This section describes how I searched for the biaxial strain in the (0001) plane at which the Fermi velocity of MoP (NiAs type) equals 5.95 ×10⁵ m/s within 0.01 ×10⁵ m/s, with calculations at the PBEsol level in the unnamed plane-wave code. Only 0, +1, +2 and +3 % can be used as settings.

Starting at 0 %, I obtain 5.99 ×10⁵ m/s. First run: an extreme setting, and the value is too high. There is nothing further out in that direction, so the search moves the other way. +1 % gives 5.98 ×10⁵ m/s. That moved the result toward the target without reaching it, so the next run was further along, at +2 %. It yields 5.95 ×10⁵ m/s. This falls within the tolerance, which ends the search after three runs.